Candidates come from a set of 14 crystals of 5 elements, and HSE06@PBE calculations in GPAW give the band gap of each in turn until one reaches 2.7 eV, within 0.2 eV. Before these calculations, we relax all crystal structures with PBEsol.

The following table gives the mean atomic mass of the candidates, known before the search.

```
candidate      structure  mean atomic mass (u)
Mg4HfSi2SnN8          P1                  35.2
Cs2CdSnBr5Cl        Amm2                  93.2
MgZnCd2TeS3           P1                  67.3
AlGa2InP2N2           Pm                  46.4
Mg3Zn2CdSe3S3       P31m                  54.1
MgGa3InCdO8          R3m                  42.0
Zn2CdGeSn2O8        C2/m                  48.7
Li2Ta2SiGeO10         C2                  39.8
ZnCd3Te2SeS           Cm                  96.1
AlGa4InAs2P4          Cm                  57.9
SrCaHfSnO6         F-43m                  52.1
SrCaZrSnO6        P4/mmm                  43.4
ZrHf2Si2GeN8          C2                  49.2
Mg3CdTe2SeS         Pmm2                  68.9
```

Among crystals of 5 elements, a higher mean atomic mass mostly goes with a smaller band gap, according to earlier results. The search uses this to choose among the candidates.

1. For the first candidate, SrCaZrSnO6, the calculation yields a band gap of 3.8 eV.
2. Too high, so we turn to AlGa4InAs2P4, whose mean atomic mass of 57.9 u is higher. It gives 2.0 eV.
3. A linear estimate from the last two results points to a mean atomic mass near 52.3 u. The closest remaining candidate is SrCaHfSnO6, at 52.1 u, and it yields 5.6 eV.
4. A straight line through the last two results puts the target at a mean atomic mass of about 56.8 u. Of the remaining candidates, Mg3Zn2CdSe3S3 comes nearest (54.1 u) and gives 2.8 eV.

That identifies the crystal in question, which ends the search after four runs.